The goal is a band gap of 0.956 eV for HfWO5 (Pmn2_1), give or take 0.005 eV. The question is what strain along [001] under uniaxial stress gets there. We use revTPSS calculations in VASP 6.6.1 to find out. The atom positions and cell shapes come from an earlier relaxation with r2SCAN. Runs were possible at a fixed set of settings only. These were -1.5, -1, -0.5 and 0 %.

The search begins at 0 %, with a result of 1.023 eV. The first run sat at one end of the range of settings, and its value was too high. That leaves only settings on one side. The next run uses -0.5 %. It gives 0.990 eV. A straight line through the last two runs hits the target at about -1.02 %. The nearest available setting is -1 %. It gives 0.958 eV. That is within the tolerance, and the search ends.